# Adjustment of the mean nearest-neighbour distance of Nb3N2 (R-3m) by variation of the biaxial strain in the (0001) plane

The mean nearest-neighbour distance of Nb3N2 (R-3m) is to be brought to 2.1814 Å, within 0.0010 Å, by choice of the biaxial strain in the (0001) plane. Runs at several settings are calculated with PBE in VASP. The runs are restricted to 0, +1, +2 and +3 %.

The first run is made at +3 %, and 2.1947 Å is obtained.
It is known that stretching a crystal usually moves its atoms apart. With the current value too high, the search was therefore moved to +2 %, which gave 2.1885 Å.
Linear estimation from the last two runs points to about +0.9 %, so +1 % is used as the nearest setting. This yields 2.1818 Å.
This result is accepted, as it falls within the tolerance of the target. The search required three runs.